**Screening crystals of space group I4_1/amd that contain silicon for a specified shear modulus**

Target: a shear modulus of 37.62 GPa ± 2.00 GPa. Candidates: 8 crystals of space group I4_1/amd that contain silicon. Method: PET-OMAD-S, UPET 0.3.1, one candidate per run.

The candidates and their mean nearest-neighbour distance, as obtained in earlier calculations, are set out below.

```
candidate,mean nearest-neighbour distance (Å)
HfSiO4,1.711
SrSi2,2.599
SnSiO4,1.712
Si,2.478
ZrSiO4,1.715
SiGe2,2.401
CaSi2,2.546
SiSn2,2.788
```

The choice is guided by earlier results for crystals of space group I4_1/amd that contain silicon: in most of them, a larger mean nearest-neighbour distance is accompanied by a lower shear modulus.

ZrSiO4 is calculated first, giving a shear modulus of 99.40 GPa. Too high. Moving to a larger mean nearest-neighbour distance, the search takes SrSi2, whose mean nearest-neighbour distance is 2.599 Å, and obtains 37.87 GPa. This crystal meets the target of 37.62 GPa, which concludes the search after two runs.